Which of the films that contain indium has the surface energy we want

The goal is to find, among 13 films that contain indium, one with a surface energy of 0.578 J/m² to within 0.020 J/m². We compute the surface energy candidate by candidate, using SevenNet-0 in SevenNet.

Here is the mean nearest-neighbour distance for every candidate, taken from earlier calculations:

```
candidate,crystal structure,film,mean nearest-neighbour distance (Å)
GaInO3(100),C2/m,19.0 Å,1.926
AlIn4Sb2P3(010),Cm,8.5 Å,2.557
Ga2InSb3(010),Imm2,20.2 Å,2.713
AlInO3(11-20),R3c,10.3 Å,1.921
In4CdSb4S(11-20),R3m,4.5 Å,2.710
InAs(110),zinc blende,4.3 Å,2.646
Al2In2S5O(100),C2,13.6 Å,2.217
GaInCu2O4(11-20),P-3m1,6.4 Å,1.883
AlInBiSb(11-20),R3m,9.2 Å,2.738
AlGaIn3P5(010),Imm2,8.1 Å,2.437
Sc2AlIn2N5(010),Imm2,4.6 Å,2.142
YScInN3(110),I4mm,9.5 Å,2.259
In5AsP2N2(100),I-4m2,3.9 Å,2.280
```

Earlier results for films that contain indium show that those with a larger mean nearest-neighbour distance mostly have a lower surface energy, so we use that to choose.

The search opens with Ga2InSb3(010), with a surface energy of 0.333 J/m². This undershoots. The search turns to AlGaIn3P5(010), whose mean nearest-neighbour distance is smaller at 2.437 Å. The result is 0.589 J/m². This is the crystal that meets 0.578 J/m², and we stop.